A crystal with a band gap of 1.794 eV, within 0.070 eV, was searched for among 14 crystals that contain zinc. To this end, the band gap was computed with the unnamed plane-wave code, using PBE, for one candidate at a time.

Earlier calculations provide the formation energy for every candidate. These values are given below.

```
candidate             formation energy (eV/atom)
ZnHg3Se3S (R3m)                          -0.3180
ZnSnO3 (R3c)                             -1.4930
ScZn2Ru (Heusler)                        -0.2342
Zn2Al3InO8 (Cm)                          -2.2268
ZnCd3Se3S (Pm)                           -0.6504
Zn3Pb3TeSe3S2 (P31m)                     -0.4737
VZn3 (Cu3Au type)                        -0.0451
Mg3ZnIn2 (P-62m)                         -0.0370
ZnCd2Pt (Pmm2)                           -0.1794
MgZnSe2 (R3m)                            -0.9672
Zn2CdSe3 (P6_3mc)                        -0.6573
MgZn5Al3GaO12 (Cm)                       -2.0311
MgZn2HgTe4 (P-4m2)                       -0.4783
BaZn4Si3 (P4/mmm)                        -0.1668
```

Candidates were selected with the help of earlier results for crystals that contain zinc, which show that a higher formation energy mostly coincides with a smaller band gap.

The calculation for ZnCd2Pt, chosen as the first candidate, yielded 0.000 eV. The value being below the target, the next candidate was MgZn5Al3GaO12, which has a lower formation energy (-2.0311 eV/atom). It gave 1.750 eV. This crystal matches the target of 1.794 eV within the tolerance and was accordingly taken as the result of the search.